The question is which of 13 crystals that contain vanadium has a bulk modulus of 225.1 GPa, within 10.0 GPa. The bulk modulus is calculated for one candidate at a time with PET-OMat-S in UPET. The table below lists the formation energy of each candidate, as known from earlier calculations.

\begin{tabular}{lrr}
\hline
candidate & structure & formation energy (eV/atom) \\
\hline
V3Al3As8 & R3 & 0.017 \\
VWN2 & P3m1 & -0.752 \\
VMnSbAs & P3m1 & -0.134 \\
TiV3Mo8 & P-4m2 & 0.274 \\
VRu & CsCl type & -0.219 \\
TaVN2 & Pmm2 & -1.172 \\
TiVMo2N4 & P-6m2 & -0.966 \\
VNi4Mo & Pmmn & -0.164 \\
V2CoNiSi2 & R3m & -0.474 \\
TaNbVSi6 & P2 & -0.479 \\
MgVPCl & P4/mmm & -0.512 \\
Zr2VW3Si3 & Amm2 & -0.428 \\
Ta2VW3C6 & Cm & -0.211 \\
\hline
\end{tabular}

Among crystals that contain vanadium, the earlier results show a trend: a higher formation energy mostly comes with a lower bulk modulus. This tells us where to look.

Starting with VWN2, the calculated bulk modulus is 351.7 GPa.

Too high, so the next choice is VRu, whose formation energy is higher at −0.219 eV/atom. The result is 226.7 GPa.

That is within tolerance, so this crystal is the answer to the search.